We look for a crystal with a minimum direct gap of 3.897 eV, allowing 0.100 eV. There are 15 candidates, all crystals that contain zinc. The calculations use LDA in SIESTA 5.4.2, one candidate at a time.

For every candidate, the mean atomic mass is already available:

| candidate | mean atomic mass (u) |
|---|---|
| ZnCdHgS3 (P3m1) | 79.1 |
| K4ZnP2 (R-3m) | 40.5 |
| LiZnF3 (Pnma) | 25.9 |
| Mg2Zn5CdO8 (Cm) | 38.5 |
| ZnCdW2O8 (P2) | 56.1 |
| TiZnI6 (R-3) | 109.3 |
| Mg2ZnCdO4 (P4/mmm) | 36.3 |
| ZnHgPI (Pmm2) | 106.0 |
| ZnPbS2 (Pmmn) | 84.2 |
| ZnCd3Se4 (Cm) | 89.8 |
| Hf2Zn2GeO8 (C2/m) | 53.0 |
| LiZnSb (P6_3mc) | 64.7 |
| Zn2TeSe (P3m1) | 84.3 |
| Zn5HgS6 (Pm) | 60.0 |
| ZnPb4Se5 (I4/mmm) | 128.9 |

Earlier results for crystals that contain zinc help here. In these, the minimum direct gap is mostly smaller when the mean atomic mass is higher.

The calculation for ZnCdHgS3 comes first. It gives a minimum direct gap of 0.625 eV. That is too low. So a crystal with a lower mean atomic mass is next: LiZnF3, with 25.9 u. It gives 4.408 eV. A straight line through the last two results puts the target at a mean atomic mass of about 33.1 u. Of those left, Mg2ZnCdO4 comes nearest, with 36.3 u. It gives 2.541 eV. Step back over the results. The rule and the values so far bound the mean atomic mass from 25.9 u to 36.3 u. No untried candidate fits inside these bounds. Best value reached: 4.408 eV, for LiZnF3. Runs made in total: three runs.